A maximum lasting d-shell moment of 3.715 μB, within 0.100 μB, is wanted from one of 10 crystals that contain manganese. Calculations with PBEsol+DMFT in w2dynamics test the candidates one after another. PBEsol was used for the relaxation that preceded these calculations. The calculations assume a paramagnet at 600 K. The table below shows the maximum instantaneous d-shell moment of each candidate, as found in earlier calculations.

```
candidate  structure  max. instantaneous moment of a d shell (μB)
LaMnGe        P4/nmm                                         3.00
MnAg3         P4/mmm                                         3.91
MnZn2         P4/mmm                                         3.03
MnAu4           C2/m                                         3.97
Mn3Pt       P6_3/mmc                                         2.07
MnPd5           Cmmm                                         4.17
MnSn2         P4/mmm                                         3.08
MnSi           P2_13                                         1.95
MnCrB2          P2/c                                         2.01
Mn2FeNi         P2/m                                         2.48
```

For crystals that contain manganese, earlier results show that a larger maximum instantaneous d-shell moment mostly goes with a larger maximum lasting d-shell moment. This guides the choice.

The first candidate is MnZn2. Its maximum lasting d-shell moment comes out as 2.724 μB. The result falls short of the target, so a larger maximum instantaneous d-shell moment is needed. MnAg3 has 3.91 μB and gives 3.848 μB. The result exceeds the target, so a smaller maximum instantaneous d-shell moment is needed. MnSn2 has 3.08 μB and gives 2.739 μB. The search stopped after three runs without a match. The guiding rule and the results place the wanted maximum instantaneous d-shell moment between 3.08 μB and 3.91 μB. No untried crystal lies in this interval. The closest value, 3.848 μB, belonged to MnAg3.